Which of these 11 crystals of space group I4_1/amd has a maximum zone-centre phonon frequency without LO shift of 116.2 cm⁻¹, to within 20.0 cm⁻¹? We find out by calculating candidates one after another with PET-OMat-S in UPET. We already have the volume per atom of every candidate from earlier calculations. The table sums it up.

| candidate | volume per atom (Å³) |
|---|---|
| HfCdN2 | 12.91 |
| TaVC2 | 10.27 |
| W2N | 12.26 |
| ScCd2 | 22.01 |
| LuVO4 | 13.05 |
| YScN2 | 13.18 |
| Sb | 29.47 |
| BaCu2O2 | 17.02 |
| NaGdO2 | 14.51 |
| Sn | 28.47 |
| Ti2N | 12.78 |

Within crystals of space group I4_1/amd, the maximum zone-centre phonon frequency without LO shift is mostly lower when the volume per atom is larger, based on earlier results. We lean on that here. First up is W2N, with a maximum zone-centre phonon frequency without LO shift of 509.7 cm⁻¹. Too high. Next is ScCd2, whose volume per atom is larger at 22.01 Å³, and it gives 197.3 cm⁻¹. Since the value is too high, we try Sn, which has a larger volume per atom of 28.47 Å³. Result: 113.7 cm⁻¹. This crystal fits the requirement, which wraps up the search after three runs.